**Searching crystals that contain lithium for a given effective electron mass**

Which of 12 crystals that contain lithium has an effective electron mass of 0.39 mₑ, within 0.01 mₑ? The effective electron mass was calculated for one candidate at a time with PBE in FLEUR MaX-R8.1. All calculations start from structures relaxed with PBEsol.

The following table lists the band gap of each candidate, taken from earlier calculations.

| candidate | structure | band gap (eV) |
|---|---|---|
| Li4BrCl3 | C2/m | 5.636 |
| LiBiO3 | R-3 | 1.295 |
| Li2CuCl3 | P-3m1 | 2.454 |
| Li4I3Cl | Pm-3m | 4.256 |
| LiInTe2 | I4/mcm | 0.404 |
| Li3P | P6/mmm | 0.972 |
| Li2SnO2 | P-3m1 | 0.803 |
| Li3Bi | Fm-3m | 0.381 |
| Li3AgBr4 | Pm-3m | 1.174 |
| Li8SnO6 | R-3 | 4.127 |
| Li4NF | I4_1/a | 2.295 |
| Li8PbO6 | R-3 | 2.604 |

Earlier results for crystals that contain lithium show that those with a larger band gap mostly have a larger effective electron mass. This tendency guides the choice of the next candidate.

The value obtained for Li4BrCl3, the starting candidate, is 0.45 mₑ. As the result exceeds the target, the search moves to a smaller band gap. The next candidate, Li4I3Cl (4.256 eV), yields 0.38 mₑ. Since the value is within the tolerance, this crystal is identified as the one sought, and no further candidates need to be examined.